# Screening of crystals that contain lanthanum for density of states near the Fermi level

This memo describes a search among 10 crystals that contain lanthanum for one with a density of states near the Fermi level of 0.86 states/eV per atom, within 0.02 states/eV per atom. Candidates are calculated one by one with PBEsol in FLEUR. Structural relaxation was carried out in advance with r2SCAN, not with the method used for the values reported here.

The table below lists the known mean atomic mass for each candidate.

| candidate | structure | mean atomic mass (u) |
|---|---|---|
| NaLaPb2O6 | P4/mmm | 67.23 |
| LaPd | Cmcm | 122.66 |
| La2CuO4 | I4/mmm | 57.91 |
| LaNi2Sn2 | I4/mmm | 98.74 |
| La3InO | Pm-3m | 109.51 |
| LaFeO3 | cubic perovskite | 48.55 |
| La2TiRuO6 | P4/mmm | 52.28 |
| LaNi2B2C | I4/mmm | 48.32 |
| LaGa2 | Imma | 92.79 |
| La2Ni3 | Cmce | 90.78 |

Within crystals that contain lanthanum, earlier results show a higher density of states near the Fermi level for most of those with a higher mean atomic mass. This serves as a guide in choosing among the candidates.

The initial candidate is LaFeO3, which gives 0.47 states/eV per atom. With the result too low, a candidate with a higher mean atomic mass is selected, namely La2Ni3 at 90.78 u. It yields 0.86 states/eV per atom. This is the crystal in question, and no further candidates are examined.